Tuning the mean nearest-neighbour distance of Ta4WC5 (I4/m) by thickness of a film with (100) faces

This search looks for the thickness of a film with (100) faces giving Ta4WC5 (I4/m) a mean nearest-neighbour distance of 2.125 Å, with a tolerance of 0.002 Å. Each run is a PBE calculation in Quantum ESPRESSO 7.5. Worth bearing in mind that runs are limited to 3.5, 7.1, 10.6 and 14.1 Å.

We begin at 3.5 Å, which gives 2.080 Å.

Value too low on the first run, at the limit of the range. With only one side left to try, 10.6 Å is the obvious next step. It returns 2.126 Å. That is near enough to 2.125 Å. Search finished after two runs.